**Films that contain iron: looking for a chosen net spin moment per atom**

This search covers 15 films that contain iron. The goal is a net spin moment per atom of 0.8 μB within 0.1 μB, and we calculate candidates one at a time using PBEsol in Quantum ESPRESSO 7.5. The table below lists the density of states near the Fermi level for each candidate, taken from earlier calculations.

| candidate | crystal structure | film | DOS within 0.2 eV of the Fermi level (states/eV per atom) |
|---|---|---|---|
| Mn2Fe3(001) | C2/m | 13.3 Å | 1.171 |
| MnFeB2(010) | Pmc2_1 | 8.1 Å | 0.603 |
| FeMoSi2(001) | P2_1 | 4.7 Å | 0.893 |
| AlFe3(110) | Fm-3m | 8.0 Å | 0.917 |
| TlFeNiS2(100) | I-4m2 | 5.5 Å | 0.505 |
| CrAl2FeGe2(001) | P-4m2 | 11.5 Å | 0.644 |
| FeGe(10-10) | P6/mmm | 7.1 Å | 0.828 |
| Fe2Co3Ni3(111) | – | 8 Å, Co at the surface | 0.953 |
| Fe4Co(001) | I4/mmm | 7.0 Å | 1.162 |
| Fe4Ni(010) | Fmmm | 7.8 Å | 1.000 |
| AlFe(110) | CsCl type | 10.1 Å | 0.993 |
| Fe2NiCu3(010) | – | 11 Å, Fe at the surface | 0.811 |
| Fe2Ni(0001) | CdI2 type | 4.8 Å | 0.951 |
| Fe2PdPt(110) | Pmmm | 6.5 Å | 0.853 |
| FeSiGe(010) | Ima2 | 5.7 Å | 0.586 |

Among films that contain iron, a higher density of states near the Fermi level has mostly gone with a larger net spin moment per atom in earlier results. We use that to guide the choice.

First up is Fe2Ni(0001), with a net spin moment per atom of 2.1 μB. The result is too high, so the next density of states near the Fermi level should be lower. MnFeB2(010) has 0.603 states/eV per atom. It gives 0.9 μB. This is the crystal we were looking for, so the search stops here.